We search for the strain along [100] under uniaxial stress that brings the mean nearest-neighbour distance of Mg5ZnO6 (C2/m) to 2.078 Å within 0.003 Å, using CHGNet 0.3.0 in the chgnet package. Runs are available at -3.6, -2.4, -1.2 and 0 % and at no other setting.

Our first run uses 0 % and returns 2.125 Å.

With the value too high, the study turns to the side that the physics favours, because stretching a crystal usually moves its atoms apart. It runs −2.4 % and obtains 2.079 Å. The value is close enough to the target, so the search concludes after two runs.